For GdY3Cu2O8 (Amm2), the question is which strain along [010] under uniaxial stress gives a mean nearest-neighbour distance of 2.1212 Å, to within 0.0010 Å. It is answered with CHGNet 0.3.0 calculations in the chgnet package. No settings other than -2, -1, 0, +1 and +2 % are available for calculation.

At 0 %, the first result is 2.1258 Å. Current value: too high. As stretching a crystal usually moves its atoms apart, the search turns to -2 %, which returns 2.1165 Å.

Drawing a straight line through the last two results gives about -1.0 %, so the next run is at -1 %, the nearest setting. It gives 2.1213 Å. That meets the target of 2.1212 Å within the tolerance, and the search stops after three runs.